Goal: the share of Cl replaced by Br at which the lattice parameter b of LiH2ClO (Cmcm) reaches 7.660 Å, within 0.010 Å. Calculations with PBEsol in ABINIT answer this. At present, runs can be done only at 0, 25, 50, 75 and 100 %.

At 50 %, the first run gives 7.737 Å. Too high. One point gives no direction, so the second run is at 100 %, giving 7.857 Å. The last two runs, joined by a straight line, point to about 18 %. The nearest setting available is 25 %, which gives 7.661 Å. That lies within tolerance of the target of 7.660 Å. The search ends after three runs.

Each run from this report appears below in the sequence in which it was made.

```
share replaced (%)  b (Å)
50                  7.737
100                 7.857
25                  7.661
```